### Which of the crystals of space group P-3m1 reaches the wanted mean nearest-neighbour distance

Among 12 crystals of space group P-3m1, which has a mean nearest-neighbour distance of 2.97 Å, within 0.04 Å? To find out, we calculated the mean nearest-neighbour distance of one candidate at a time with rVV10 in the unnamed code. For all candidates, the mean atomic mass is already known. The values are given in the following table.

```json
[
  {"candidate": "LiAuB2C2", "mean atomic mass (u)": 41.59},
  {"candidate": "Mn2Pb2Te5", "mean atomic mass (u)": 129.14},
  {"candidate": "Ge2Bi2Te5", "mean atomic mass (u)": 133.47},
  {"candidate": "W2TeSe3", "mean atomic mass (u)": 122.03},
  {"candidate": "VCrTe4", "mean atomic mass (u)": 102.22},
  {"candidate": "MoSeS", "mean atomic mass (u)": 68.99},
  {"candidate": "Hf3MoS8", "mean atomic mass (u)": 73.99},
  {"candidate": "Al2Ge2O5", "mean atomic mass (u)": 31.02},
  {"candidate": "HfSnS4", "mean atomic mass (u)": 70.91},
  {"candidate": "Hf3VS8", "mean atomic mass (u)": 70.24},
  {"candidate": "In2Ge2Te5", "mean atomic mass (u)": 112.54},
  {"candidate": "Si2SeS3", "mean atomic mass (u)": 38.55}
]
```

For crystals of space group P-3m1, earlier results indicate that the mean nearest-neighbour distance is mostly larger where the mean atomic mass is higher. The choice of candidates follows this trend.

The search begins with Hf3VS8. Its mean nearest-neighbour distance is 2.53 Å.

This is too low, so the next candidate should have a higher mean atomic mass. We chose In2Ge2Te5, with a mean atomic mass of 112.54 u, which gives 2.98 Å.

This crystal satisfies the target of 2.97 Å, which ends the search.